## A target maximum gap near the Fermi level among point defects in crystals that contain silicon

The target is a maximum gap near the Fermi level of 1.489 eV, within 0.080 eV. The candidates are 12 point defects in crystals that contain silicon. Each is calculated in turn with GFN1-xTB in tblite.

Each candidate's change in volume per atom was calculated before. The values are listed here.

| candidate | crystal structure | defect | change in volume (%) |
|---|---|---|---|
| Si7SnC8 | R3m | 4.76% Ga | 0.8 |
| Si4PbC5 | I-4 | 5% N | -0.4 |
| SiGe2C3 | Cm | In-doped, cell of 36 atoms | 0.6 |
| SiGe5 | Imm2 | B-doped, +1% biaxial strain in the (001) plane, cell of 30 atoms | -2.4 |
| Si4GeC5 | Cm | B-doped, cell of 30 atoms | 1.4 |
| Si2Ge | P-3m1 | As-doped, cell of 24 atoms | -0.9 |
| Si2Ge3 | R3m | 5.56% P | -1.0 |
| Si4SnC5 | P3m1 | N-doped, cell of 30 atoms | -0.7 |
| Si3Ge6Sn | Cm | As-doped, cell of 30 atoms | -0.1 |
| Si5GeN8 | I-4 | Ga-doped, cell of 28 atoms | 2.1 |
| SiC | I-4m2 | N-doped, +1% biaxial strain in the (001) plane, cell of 32 atoms | -0.3 |
| Si5PbC6 | Cm | Ge-doped, cell of 24 atoms | 0.6 |

Earlier results for point defects in crystals that contain silicon show a pattern. Those with a larger change in volume per atom mostly have a larger maximum gap near the Fermi level. This guides the choice. Si2Ge3 with 5.56% P is calculated first. Its maximum gap near the Fermi level is 0.281 eV. The value falls short of the target. We pick a larger change in volume per atom. In-doped SiGe2C3 has 0.6 % and yields 0.456 eV. The value is too low. We choose Ga-doped Si5GeN8, whose change in volume per atom is larger, at 2.1 %. It returns 3.489 eV. The last two results define a straight line. It reaches the target at a change in volume per atom of roughly 1.1 %. The nearest candidate left is B-doped Si4GeC5, at 1.4 %, which gives 1.751 eV. A straight line through the last two results puts the target at a change in volume per atom of about 1.3 %. Among those left, Si7SnC8 with 4.76% Ga comes nearest, at 0.8 %. It gives 1.558 eV. The result meets 1.489 eV. So this crystal is the answer.